Which of the 10 crystals that contain lead reaches a minimum direct gap of 2.84 eV, within 0.10 eV? To answer this, PBEsol calculations in GPAW are run for one candidate at a time. Already known for all candidates, the mean atomic mass is listed below.

| candidate | mean atomic mass (u) |
|---|---|
| Cu2PbO2 (C2/c) | 73.3 |
| PbTe (rock salt) | 167.4 |
| Cd2PbSeS2 (P3m1) | 95.9 |
| CsPbI2Br (P4/mmm) | 134.8 |
| Ti2SnPb3O9 (Cm) | 65.3 |
| HgPbSe2 (P3m1) | 141.4 |
| BaZrHfPbO6 (I-4) | 71.0 |
| Tl2SnPbIBr5 (Pmmm) | 126.1 |
| NbPb2BiO6 (Amm2) | 81.2 |
| BaZrSnPbO6 (Pmmm) | 65.0 |

The choice draws on earlier results for crystals that contain lead: those with a higher mean atomic mass mostly show a smaller minimum direct gap.

1. The first candidate is Tl2SnPbIBr5, with a minimum direct gap of 0.42 eV.
2. With the result too low, BaZrSnPbO6 is chosen for its lower mean atomic mass of 65.0 u. It yields 3.20 eV.
3. According to a straight line through the last two points, a mean atomic mass of about 72.9 u should meet the target. The closest remaining choice, Cu2PbO2 at 73.3 u, gives 0.71 eV.
4. Drawing a straight line through the two latest results gives a mean atomic mass of about 66.2 u. Among the remaining crystals, Ti2SnPb3O9 (65.3 u) is nearest, with a result of 2.58 eV.

Here the screening comes to an end with no hit. The rule behind the search, together with the results so far, calls for a mean atomic mass between 65.0 u and 65.3 u, and the list of untried candidates holds none in that range. With 2.58 eV, the value for Ti2SnPb3O9 was the closest.